**Which of the crystals that contain phosphorus has the wanted shear modulus**

The task is to find, among 10 crystals that contain phosphorus, a crystal with a shear modulus of 14.7 GPa, within 1.0 GPa. We calculate the shear modulus for one candidate after another, with PBEsol in the unnamed code. The table below summarizes the formation energy of each candidate, taken from earlier calculations.

| candidate | structure | formation energy (eV/atom) |
|---|---|---|
| Ga4Cu2P2Se3S | C2 | −0.4568 |
| BaSrCd4P4 | C2/m | −0.6181 |
| ScAlInBP4 | Cm | −0.3237 |
| Al3Sb5As4P4 | P1 | −0.0562 |
| AlIn4As3P2 | I-4m2 | −0.2397 |
| AlGa5SbP5 | P3m1 | −0.3337 |
| AlIn4P5 | R3m | −0.2642 |
| Sn3P4 | P6_3/m | 0.2607 |
| Al3In2As2P3 | R3m | −0.3650 |
| Ca3BPO3 | P6_3/mmc | −2.4236 |

Earlier results for crystals that contain phosphorus show that those with a higher formation energy mostly have a lower shear modulus. We use this to guide the choice of candidates. We begin with Ga4Cu2P2Se3S, which gives 37.3 GPa. We are above the target, and a crystal with a higher formation energy comes next: Sn3P4, at 0.2607 eV/atom. Its result is 12.5 GPa. A linear estimate gives a formation energy of about 0.1971 eV/atom. Among the remaining candidates, Al3Sb5As4P4 comes closest at −0.0562 eV/atom. It gives 15.2 GPa. That matches the target of 14.7 GPa, so this is the crystal we wanted, and the search is complete after three runs.